Biaxial strain in the (010) plane as a control on the mean nearest-neighbour distance of TaNbAl2O8 (Cm)

Calculations with MACE-MPA-0 in MACE are used to determine the biaxial strain in the (010) plane at which TaNbAl2O8 (Cm) has a mean nearest-neighbour distance of 1.8916 Å, to within 0.0010 Å. It should be kept in mind that the calculations were restricted to -2, -1, 0, +1 and +2 %.

The first run, at +2 %, gives 1.8944 Å.

The current value is too high, and the physics offers a clear guide here: stretching a crystal usually moves its atoms apart. Following this, the search turns to 0 %, where the value is 1.8864 Å.

From a linear estimate based on the last two runs, the target should lie near +1.3 %. A run at the nearest available setting, +1 %, gives 1.8910 Å.

With the result now inside the tolerance, the search ends. It required three runs in all.